Which biaxial strain in the (001) plane brings the in-plane stress of In4As3P (Pmm2) to −2.06 GPa, within 0.20 GPa? PBEsol calculations in GPAW 26.7.0 are made at several settings to find out. The available settings are limited to -2.4, -1.2, +1.2 and +2.4 %.

The search starts at −1.2 %, which gives −0.97 GPa. It is known that more stretching needs more tensile stress. The value so far being too high, −2.4 % was chosen next and gave −2.02 GPa. The value is close enough to the target, so no further run is needed. The search took two runs.